**Picking a crystal by its minimum direct gap: a look at crystals of space group P-4m2**

The search is for one of 11 crystals of space group P-4m2 with a minimum direct gap of 2.173 eV, give or take 0.070 eV. Each candidate is calculated in turn with LDA in GPAW 26.7.0. Earlier calculations already give the formation energy of each candidate, as listed below.

| candidate | formation energy (eV/atom) |
|---|---|
| GaAlP2 | -0.50 |
| YNbO4 | -3.40 |
| Al3CuAs2Se2 | -0.53 |
| ScNbO4 | -3.40 |
| Hf4TiSi2SnO16 | -3.30 |
| HfSnO4 | -2.88 |
| InAlSb2 | -0.12 |
| Be4Te3Se | -0.46 |
| NbAlO4 | -3.07 |
| BeHgS2 | -0.67 |
| Al2SbP | -0.32 |

The choice is guided by a pattern seen earlier in crystals of space group P-4m2. Those whose formation energy is higher mostly have a smaller minimum direct gap. Al2SbP goes first, and its minimum direct gap comes out at 0.574 eV. The result is below the target, so we turn to a crystal with a lower formation energy, namely HfSnO4 (-2.88 eV/atom), which gives 2.235 eV. That settles it: this crystal is the one we were after.